## Which of the crystals that contain zirconium reaches the wanted maximum zone-centre phonon frequency without LO shift

Using UPET 0.3.1 with PET-OMat-S, the workflow calculates the maximum zone-centre phonon frequency without LO shift of 11 crystals that contain zirconium one by one until it finds a value of 378.70 cm⁻¹, within 10.00 cm⁻¹. Earlier calculations already provide the mean nearest-neighbour distance for every candidate, and these values are collected in the following table.

| candidate | mean nearest-neighbour distance (Å) |
|---|---|
| Zr2TaGe6 (C222) | 2.7228 |
| ZrW2Mo (P2/m) | 2.7721 |
| ZrTiNbN3 (P3m1) | 2.1982 |
| ZrTi2NbSi4 (Pmmm) | 2.6284 |
| ZrHfTiN3 (P3m1) | 2.2112 |
| ZrHfInC (P-6m2) | 2.5053 |
| Zr3HfO8 (C222) | 2.0764 |
| Zr3Ta3Pb4 (Amm2) | 2.9136 |
| Zr5C2N3 (C2/m) | 2.3044 |
| ZrMnSi2 (Pmn2_1) | 2.4788 |
| Zr2TiMoN4 (P3m1) | 2.2335 |

For crystals that contain zirconium, a larger mean nearest-neighbour distance has mostly been found together with a lower maximum zone-centre phonon frequency without LO shift in earlier results. The search uses this to decide which candidate to calculate next.

Starting the search, Zr3HfO8 is calculated first and gives 772.17 cm⁻¹. With the last result too high, Zr2TaGe6 is chosen next for its larger mean nearest-neighbour distance of 2.7228 Å. Its calculation gives 247.29 cm⁻¹. Following a straight line through the previous two results, the target should lie at a mean nearest-neighbour distance near 2.5610 Å. Of the crystals not yet calculated, ZrHfInC (2.5053 Å) is closest, giving 578.43 cm⁻¹. Drawing a straight line through the two most recent results places the target near a mean nearest-neighbour distance of 2.6365 Å. The nearest remaining crystal is ZrTi2NbSi4, at 2.6284 Å, which yields 384.71 cm⁻¹. This crystal is therefore the one the search was looking for, and the search ends after four runs.